Target for this search: a density of states near the Fermi level of 0.146 states/eV per atom for CsLuMn2O6 (P-6m2), within 0.005 states/eV per atom, set by choosing the pressure. The runs are done with PBE in SIESTA. The available settings are 0, 1.5, 3 and 6 GPa, and runs at settings in between are not possible.

The search begins at 0 GPa, which gives 0.131 states/eV per atom. Too low at the extreme setting means the remaining settings are all on one side. The next run uses 3 GPa and returns 0.186 states/eV per atom. The linear estimate through the last two points is about 0.8 GPa. At 1.5 GPa, the nearest setting available, the result is 0.158 states/eV per atom. At this point the search stops with no setting inside the tolerance. For the neighbours 0 GPa and 1.5 GPa the results enclose 0.146 states/eV per atom, and the nearer one is 1.5 GPa, with 0.158 states/eV per atom. Drawing a straight line between the two results gives about 0.8 GPa for the target.